Among 11 sulfur vacancies, a crystal is sought with a defect formation energy of 2.09 eV, within a tolerance of 0.08 eV. The defect formation energy of each candidate is calculated in turn with r2SCAN+rVV10, using VASP 6.6.1.

The table below lists the maximum shift of a host atom of each candidate, taken from earlier calculations.

| candidate | crystal structure | defect | max. shift of a host atom (Å) |
|---|---|---|---|
| PtSnSe2S2 | Pm | S vacancy (next to 1 Pt and 2 Sn), cell of 23 atoms | 0.669 |
| WSeS | P-6m2 | S vacancy, cell of 23 atoms | 0.040 |
| PdSeS | Pca2_1 | S vacancy, cell of 23 atoms | 0.480 |
| Mo2TeSe2S | P3m1 | S vacancy, cell of 23 atoms | 0.075 |
| Mo4Te3Se3S2 | P3m1 | S vacancy (site 2 of 2), cell of 35 atoms | 0.189 |
| MoSeS | P-6m2 | S vacancy, cell of 23 atoms | 0.060 |
| CdPbSeS | R3m | S vacancy, cell of 27 atoms | 0.200 |
| TaReMo2S8 | Pmm2 | S vacancy (site 2 of 4), cell of 23 atoms | 0.044 |
| MnC2S2N2 | P-1 | S vacancy, cell of 27 atoms | 0.606 |
| ZrSnS4 | P2/m | S vacancy (next to 2 Sn and 1 Zr), cell of 23 atoms | 0.439 |
| W2Te2SeS | P3m1 | S vacancy, cell of 23 atoms | 0.058 |

Among sulfur vacancies, a larger maximum shift of a host atom has in earlier results mostly gone together with a lower defect formation energy. The search draws on this tendency.

The S vacancy in MnC2S2N2 is calculated first and gives 1.56 eV. Since the value falls short of the target, the next candidate should have a smaller maximum shift of a host atom. The choice falls on the S vacancy in PdSeS (0.480 Å), which gives 2.07 eV. The result matches the target of 2.09 eV, so this crystal is the one sought.